The strain along [001] under uniaxial stress is sought at which the uniaxial stress of FeNiPt2 (P4/mmm) comes to 0.7 GPa, within 0.1 GPa. The uniaxial stress is calculated with EAM in LAMMPS 22 Jul 2025. Given: calculations can be carried out at -2, -1, +1 and +2 % and at no intermediate or further setting.

At +2 %, the first run gives 1.4 GPa.

The value so far is too high. Since more stretching needs more tensile stress, the next setting is +1 %, on the side this indicates. It gives 0.6 GPa. The target is 0.7 GPa, and this result is within the tolerance. Total: two runs.